**A search over crystals of space group Pm that contain phosphorus for a chosen value of minimum direct gap**

Which of 12 crystals of space group Pm that contain phosphorus has a minimum direct gap of 0.815 eV, to within 0.040 eV? We calculate the minimum direct gap with LDA in CP2K, one candidate at a time.

We start from values of mean nearest-neighbour distance that were already calculated for every candidate:

```
candidate,mean nearest-neighbour distance (Å)
B2AsP,1.9701
Al4SbAs2P,2.4266
Al8As3P5,2.3656
Al8As5P3,2.3872
AlGa5P6,2.3400
GaInAsP,2.4290
Al3GaSb2AsP,2.4488
AlGa3As2P2,2.3620
AlInAsP,2.4272
Al2Ga2SbP3,2.3794
AlGa4In3P8,2.3728
AlGa2InAs2P2,2.3987
```

We let earlier results for crystals of space group Pm that contain phosphorus guide the choice. In those, a larger mean nearest-neighbour distance mostly came with a smaller minimum direct gap. The first candidate is AlGa3As2P2, and its minimum direct gap comes out as 1.304 eV. Since we are above the target, we choose a crystal with a larger mean nearest-neighbour distance. Al3GaSb2AsP, at 2.4488 Å, gives 0.771 eV. Joining the last two results by a straight line, we expect the target at a mean nearest-neighbour distance near 2.4416 Å. The closest remaining candidate is GaInAsP (2.4290 Å), which gives 0.218 eV. Contrary to the rule of thumb, GaInAsP took us further from the target. The mean nearest-neighbour distance is evidently not the only factor, so we carry on. Since we are below the target, we choose a crystal with a smaller mean nearest-neighbour distance. Al8As3P5, at 2.3656 Å, gives 1.647 eV. By a straight-line estimate, we want a mean nearest-neighbour distance of about 2.4025 Å. The remaining candidate closest to this is AlGa2InAs2P2, at 2.3987 Å, and it gives 0.862 eV. This is too high, so we turn to a crystal with a larger mean nearest-neighbour distance: Al4SbAs2P, whose mean nearest-neighbour distance is 2.4266 Å. It gives 0.798 eV. This value is within the tolerance, so this crystal is the one we wanted.